# Screening crystals that contain titanium for a target effective hole mass

The task was to identify which of 8 crystals that contain titanium has an effective hole mass of 0.78 mₑ within 0.09 mₑ. The effective hole mass was computed successively for individual candidates with GLLB-SC in GPAW 26.7.0. These calculations were performed on structures relaxed earlier with r2SCAN. For each candidate, the minimum direct gap is already available from earlier calculations and is given in the table below.

| candidate | structure | minimum direct gap (eV) |
|---|---|---|
| CaTiPb2O6 | P4mm | 2.8 |
| BaTiSO2 | P4/mmm | 1.9 |
| ZrTiO4 | Pmmm | 3.9 |
| TiSnSe4 | I-4 | 1.6 |
| PbTiO3 | Amm2 | 3.8 |
| HfTiGe2O8 | C2/m | 3.5 |
| MgTiSe3 | R-3 | 1.3 |
| Mg2TiGeO6 | R3 | 5.7 |

Earlier results establish a tendency within crystals that contain titanium: those with a larger minimum direct gap mostly have a larger effective hole mass. The candidates were chosen with this in mind.

For Mg2TiGeO6, the first candidate, the calculation yields 2.03 mₑ. As the result exceeds the target, we turned to a crystal with a smaller minimum direct gap, namely ZrTiO4 (3.9 eV), which yields 2.86 mₑ. The outcome for ZrTiO4 does not follow the rule of thumb, suggesting that the minimum direct gap accounts for only part of the variation. Since the result is too high, MgTiSe3, whose minimum direct gap is smaller at 1.3 eV, was calculated next, giving 0.39 mₑ. Fitting a straight line to the last two points, the target corresponds to a minimum direct gap near 1.7 eV. TiSnSe4, at 1.6 eV, is the nearest candidate left and yields 0.72 mₑ. This agrees with the target of 0.78 mₑ within the tolerance, so this crystal is the one sought, identified after four runs.